Which of the crystals that contain indium has the wanted maximum zone-centre phonon frequency without LO shift

Which of 8 crystals that contain indium has a maximum zone-centre phonon frequency without LO shift of 192.3 cm⁻¹, to within 10.0 cm⁻¹? The maximum zone-centre phonon frequency without LO shift is calculated with MACE-MPA-0 in MACE 0.3.16, one candidate at a time. Earlier calculations give the mean nearest-neighbour distance of each candidate, as listed below.

| candidate | structure | mean nearest-neighbour distance (Å) |
|---|---|---|
| In2CS | R3m | 2.28 |
| GaIn3Sb4 | Cm | 2.78 |
| In5SbAs4 | I-4m2 | 2.71 |
| Mg2MnIn | Heusler | 2.96 |
| MnInAgPd | F-43m | 2.82 |
| InCuAgAu | F-43m | 2.83 |
| Sc2InBN4 | I-4m2 | 1.87 |
| In2Ni3Au | I4mm | 2.56 |

In earlier results for crystals that contain indium, the maximum zone-centre phonon frequency without LO shift was mostly lower where the mean nearest-neighbour distance was larger. This rule, limited to crystals that contain indium, informs the selection.

For MnInAgPd, the first candidate, the maximum zone-centre phonon frequency without LO shift is 154.5 cm⁻¹. Since the value is too low, GaIn3Sb4 is chosen for its smaller mean nearest-neighbour distance of 2.78 Å. Its result is 189.3 cm⁻¹. Having found the crystal that meets the target, the search stops after two runs.